Screening crystals that contain tungsten by longitudinal speed of sound

Among 13 crystals that contain tungsten, you look for a longitudinal speed of sound of 6.743 km/s, with a tolerance of 0.080 km/s. The calculations run one by one in UPET 0.3.1 with PET-MAD-S 1.6. You start from the known mean atomic masses of the candidates, listed below.

| candidate | mean atomic mass (u) |
|---|---|
| TaWMo2 (P2/m) | 139.2 |
| RbWN2F (P4/mmm) | 63.3 |
| TaW3 (Ama2) | 183.1 |
| WSO6 (R-3) | 39.0 |
| RuWO4 (P-42_1m) | 58.2 |
| HfW2MoSi5 (Cm) | 86.9 |
| Ta3WC2 (P-3m1) | 125.1 |
| TaWMoAs3 (Amm2) | 114.3 |
| VWC2 (P-6m2) | 64.7 |
| W3S7O2 (Cmmm) | 67.3 |
| HfWN (Cm) | 125.4 |
| WN (wurtzite) | 98.9 |
| KWN2F (P4/mmm) | 54.0 |

Past results for crystals that contain tungsten guide the search. In these crystals a higher mean atomic mass mostly means a lower longitudinal speed of sound.

The first candidate is WSO6, and its longitudinal speed of sound comes out as 6.917 km/s.

To bring the value down, you take KWN2F, with a higher mean atomic mass (54.0 u), and obtain 6.688 km/s.

That matches the target of 6.743 km/s, and the search ends after two runs.